**Target minimum direct gap among crystals of space group P6_3/mmc**

This page records a search among 13 crystals of space group P6_3/mmc for a minimum direct gap of 5.34 eV, within 0.20 eV. Each candidate is calculated in turn with HSE06 in VASP. Prior to these calculations, the structures were relaxed with PBE. Known values of mean atomic mass for all candidates are given in the following table.

| candidate | mean atomic mass (u) |
|---|---|
| SiO2 | 20.03 |
| ScN | 29.48 |
| Na2S | 26.01 |
| CaS | 36.07 |
| NaCl | 29.22 |
| Cs2Pt | 153.63 |
| AlAuO2 | 63.99 |
| SnO2 | 50.24 |
| KLiTe2 | 75.31 |
| GeO2 | 34.88 |
| Na3As | 35.97 |
| LiAlO2 | 16.48 |
| InCuO2 | 52.59 |

Earlier results for crystals of space group P6_3/mmc show that those with a higher mean atomic mass mostly have a smaller minimum direct gap. This was used to guide the choice of candidates.

Cs2Pt is calculated first, and its minimum direct gap comes out as 2.58 eV. The value lies below the target, and a candidate with a lower mean atomic mass is taken: KLiTe2 (75.31 u), which gives 0.80 eV. The rule of thumb is not followed by KLiTe2, whose result lies further from the target. Other factors than the mean atomic mass must play a part, and the search is continued. Since the value is too low, a lower mean atomic mass is looked for. LiAlO2 (16.48 u) is chosen and gives 5.47 eV. 5.47 eV is calculated for LiAlO2, so the target is met.